My aim in this section is to find the biaxial strain in the (0001) plane at which GaN (wurtzite) attains a volume per atom of 11.79 Å³, to within 0.02 Å³. The calculations were done with PBEsol, using VASP. Calculations are available only at the following settings: 0, +0.8, +1.6 and +2.4 %.

The run at +0.8 %, with which I began, gives 11.50 Å³. It is known that stretching a crystal usually gives it more volume. With the current value too low, this points me towards +2.4 %, where the result is 11.78 Å³. This meets the target of 11.79 Å³ within the tolerance, which concludes the search.